## The elastic constant C13 across crystals that contain bismuth: a search for a set value

The aim is to identify, among 12 crystals that contain bismuth, a crystal whose elastic constant C13 is 38.52 GPa within 3.00 GPa. Candidates are calculated sequentially with PBEsol, using the unnamed plane-wave code. The candidates and their volume per atom, known from earlier calculations, are as follows.

| candidate | structure | volume per atom (Å³) |
|---|---|---|
| ZrTiCo2Bi2 | P-4m2 | 18.5 |
| Pb4Bi2O | I4/mmm | 28.5 |
| LiCdBi | P4/nmm | 22.8 |
| Sr2Ca2BiSbO | I4mm | 27.4 |
| Al2BiP | P3m1 | 25.7 |
| In2AgBiSe2 | I-4m2 | 30.6 |
| Gd4BiSbN4 | P4/mmm | 20.5 |
| Li4TaNbVBiO12 | R3 | 10.4 |
| ScAlBi2O6 | P4/mmm | 11.7 |
| LaScFeBiO6 | R3 | 12.8 |
| ScAlBi2O6 | R3 | 13.0 |
| In3Bi2P | P3m1 | 33.4 |

For crystals that contain bismuth, earlier results indicate that the elastic constant C13 is mostly lower where the volume per atom is larger. This trend is used to select the next candidate.

The search begins with Sr2Ca2BiSbO, which gives 23.06 GPa. This is below the target, so a crystal with a smaller volume per atom is taken next: LiCdBi, with a volume per atom of 22.8 Å³. It gives 28.72 GPa. Joining the two latest results by a straight line gives a volume per atom of roughly 14.8 Å³ for the target. Among those left, ScAlBi2O6 (R3), with 13.0 Å³, lies nearest. Its result is 109.85 GPa. A linear estimate from the last two results puts the target near a volume per atom of 21.6 Å³. The nearest remaining candidate is Gd4BiSbN4 (20.5 Å³), which yields 39.16 GPa. This meets the target within the tolerance, and the crystal sought is thus identified.